## Antimony-doped crystals screened for change in volume per atom

The target is a change in volume per atom of -0.9 %, within 0.1 %. The candidates are 12 antimony-doped crystals. They are calculated one after the other with r2SCAN in VASP 6.6.1.

For each candidate, the distance to the site's neighbours is known from earlier calculations. The table shows these values.

| candidate | crystal structure | defect | mean distance to neighbours (Å) |
|---|---|---|---|
| ZnCd5Se3S3 | P3m1 | Sb-doped, cell of 36 atoms | 2.7438 |
| Pb6Te5Se | P2/m | Sb-doped, cell of 24 atoms | 3.1721 |
| Zr2TaNbN4 | Pmm2 | Sb-doped, cell of 32 atoms | 2.3711 |
| ZnGeH6 | R-3 | Sb-doped, cell of 32 atoms | 1.8743 |
| FeSi | CsCl type | Sb-doped, cell of 32 atoms | 2.4503 |
| GeC | R3m | Sb-doped, cell of 30 atoms | 2.1226 |
| RuO2 | Pa-3 | Sb-doped, cell of 24 atoms | 2.0122 |
| SiGe2Pb | Pmm2 | Sb-doped, cell of 32 atoms | 2.6484 |
| PtS | P4_2/mmc | Sb-doped, cell of 32 atoms | 2.6063 |
| TiSi4C5 | R3m | Sb-doped, cell of 40 atoms | 2.0729 |
| TiSiC2 | P3m1 | Sb-doped, cell of 32 atoms | 2.1054 |
| Al5As2P3 | R3m | Sb-doped, cell of 30 atoms | 2.5881 |

Earlier work on antimony-doped crystals links distance to the site's neighbours to change in volume per atom. A larger distance to the site's neighbours mostly comes with a smaller change in volume per atom. The choice of candidates follows this.

For the first candidate, Sb-doped ZnGeH6, the change in volume per atom is 9.7 %. Since the result is too high, the next choice is Sb-doped Pb6Te5Se, with a larger distance to the site's neighbours of 3.1721 Å. The calculation gives -0.9 %. The result matches the target within the tolerance. The search ends with this crystal after two runs.